YSe (rock salt): setting the maximum zone-centre phonon frequency without LO shift by biaxial strain in the (001) plane

At what biaxial strain in the (001) plane does the maximum zone-centre phonon frequency without LO shift of YSe (rock salt) reach 213.8 cm⁻¹, within 2.0 cm⁻¹? Calculations with PBE in CP2K answer this. Only a limited set of settings is available. It consists of -3, -2, -1 and 0 %.

Run one is at 0 %. It yields 201.3 cm⁻¹.
At the end of the range, the first run gave a value that is too low. That leaves settings on one side only. Next is -2 %, which gives 227.0 cm⁻¹.
By a straight line through the last two points, the target lies at about -1.0 %. The run at -1 %, the nearest setting, gives 213.9 cm⁻¹.
The search ends at -1 %. Its value of 213.9 cm⁻¹ lies within the tolerance. Total: three runs.